We look for the strain along [001] under uniaxial stress that brings the volume per atom of GaInP2 (P-4m2) to 22.87 Å³, within 0.01 Å³, using r2SCAN calculations in VASP 6.6.1. The accessible settings are limited to -1, -0.5, 0, +0.5 and +1 %.

First run: +0.5 %, giving 22.91 Å³. So far the value is too high, and stretching a crystal usually gives it more volume. Hence the next run uses -0.5 %. Result: 22.83 Å³.

By a straight line through the last two points, the target lies at about 0.00 %. 0 % is nearest and gives 22.87 Å³. The target 22.87 Å³ is met within the tolerance, and the search ends.

The table lists every run, in order of execution.

| strain (%) | volume per atom (Å³) |
|---|---|
| 0.5 | 22.91 |
| -0.5 | 22.83 |
| 0 | 22.87 |